Data on crystals of three elements: selection by minimum direct gap

Among 13 crystals of three elements, a crystal with a minimum direct gap of 4.186 eV, within 0.200 eV, is sought. Calculations with PBE in GPAW with local orbitals are carried out for one candidate after another. Relaxation of the crystal structures had been carried out with r2SCAN in advance.

The candidates are listed below together with their known mean atomic mass.

```
candidate,mean atomic mass (u)
Si2CO6 (C222),18.2
SnPb3Te4 (P4/mmm),156.3
CaCd2P2 (P-3m1),65.4
TiSi2O6 (C222),22.2
KNbO3 (R3m),36.0
CdHgS2 (Pmn2_1),94.3
Pb3Te2S (I4/mmm),151.5
BAsO4 (I-4),25.0
MgZn2Se3 (Imm2),65.3
RbMnBi (P4/nmm),116.5
NaIO4 (I4_1/a),35.6
NaNbO3 (R3m),32.8
Na2HgI4 (I-4),107.7
```

A trend known from earlier results for crystals of three elements was used: a higher mean atomic mass mostly goes with a smaller minimum direct gap.

The calculation for the first candidate, RbMnBi, yields 0.357 eV.

A crystal with a lower mean atomic mass is required, as the last value is too low. TiSi2O6, whose mean atomic mass is 22.2 u, yields 4.096 eV.

The target of 4.186 eV is matched within the tolerance by this crystal, and the search was closed after two runs.